**On the effective electron mass of crystals that contain calcium and the search for a target value**

A crystal with an effective electron mass of 0.338 mₑ within 0.020 mₑ is sought among 10 crystals that contain calcium. The calculations, performed one candidate at a time, employ PBEsol in VASP. The band gap of each candidate, known from earlier calculations, is listed below.

| candidate | structure | band gap (eV) |
|---|---|---|
| Sr2CaTe3 | P-3m1 | 1.466 |
| CaO2 | I4/mmm | 2.861 |
| Ca3Te2Se | P-6m2 | 1.470 |
| Ca3Sn2O7 | Cmcm | 2.533 |
| BaCaSb4O12 | P-31m | 2.883 |
| Ca2Mg4Bi3As | P3m1 | 0.467 |
| Ba2CaWO6 | I4/m | 2.902 |
| Ca3ZnF8 | Cmmm | 5.489 |
| CaLiNbPbO6 | F-43m | 2.055 |
| Ca4Bi2O | I4/mmm | 0.730 |

The choice of the next candidate is informed by earlier results for crystals that contain calcium, in which the effective electron mass tends to be larger where the band gap is larger.

1. The search starts with CaO2, which gives 1.372 mₑ.
2. The result being too high, the search proceeds to Ca2Mg4Bi3As, whose band gap of 0.467 eV is smaller. It returns 0.060 mₑ.
3. Drawing a straight line through the last two points, the target corresponds to a band gap near 0.974 eV. Of those left, Ca4Bi2O is closest at 0.730 eV, and its result is 0.197 mₑ.
4. This result is too low, so a crystal with a larger band gap is chosen next: Sr2CaTe3, with a band gap of 1.466 eV. It gives 0.334 mₑ.

This crystal is therefore the one sought, and the search ends after four runs.